Target longitudinal speed of sound among crystals of four elements

This record asks which of 10 crystals of four elements has a longitudinal speed of sound of 2.956 km/s, to within 0.080 km/s. The longitudinal speed of sound is calculated for one candidate at a time with Stillinger-Weber in LAMMPS 22 Jul 2025. For each candidate, the volume per atom is already known from earlier calculations and is given here.

```
candidate    structure  volume per atom (Å³)
Zn2Cd3Te3S2        R3m                 27.54
Zn5TeSeS3         Imm2                 22.26
ZnCdTeSe          Pmm2                 28.01
ZnHg4Te4Se         I-4                 31.43
Zn3Hg3Te5Se       P3m1                 29.85
Zn3CdTeSe3         R3m                 25.41
Zn8Te4SeS3       I-4m2                 24.57
Cd5TeSeS3          R3m                 27.04
Zn4TeSeS2        P-4m2                 22.97
ZnHg2Te2S         P3m1                 28.76
```

The choice was guided by earlier results for crystals of four elements: where the volume per atom is larger, the longitudinal speed of sound is mostly lower.

1. A first calculation for Cd5TeSeS3 returns 4.307 km/s.
2. With the result too high, the next choice is Zn3Hg3Te5Se, which has a larger volume per atom (29.85 Å³). The calculation gives 3.200 km/s.
3. Taking the last two results as points on a straight line places the target at a volume per atom near 30.47 Å³. With 31.43 Å³, ZnHg4Te4Se is the nearest remaining candidate. It gives 2.953 km/s.

That matches 2.956 km/s closely enough, so the search stops after three runs.